This search determines the strain along [001] under uniaxial stress that gives YC2 (I4/mmm) a maximum zone-centre phonon frequency without LO shift of 1663.3 cm⁻¹ within 3.0 cm⁻¹. Each run is a PBEsol calculation in VASP 6.6.1. The available settings are limited to -3, -2, -1 and 0 %.

The first run, at 0 %, gives 1641.8 cm⁻¹. Starting from an extreme setting gave a value that is too low. That leaves settings on one side only, and the next run, with -2 %, gives 1683.8 cm⁻¹. A linear estimate based on the last two runs gives roughly -1.0 %. The next run uses -1 %, nearest to that, and yields 1661.6 cm⁻¹. The value falls inside the tolerance, which ends the search.